Thickness of a film with (11-20) faces as a means of setting the surface energy of CoCu2Ag (P3m1)

This study seeks the thickness of a film with (11-20) faces that brings the surface energy of CoCu2Ag (P3m1) to 1.49 J/m², within 0.01 J/m², by means of PBEsol calculations with the unnamed plane-wave code. Calculations could be carried out only at 3.9, 5.2, 6.5 and 7.8 Å.

We begin at 6.5 Å, which gives 1.52 J/m².
The first value is above the target, and a single point cannot show the trend. A run at 3.9 Å therefore follows, giving 1.63 J/m².
The direction proved wrong. A run at 7.8 Å, on the opposite side, gives 1.49 J/m².
The result agrees with the target of 1.49 J/m² within the tolerance, which concludes the search.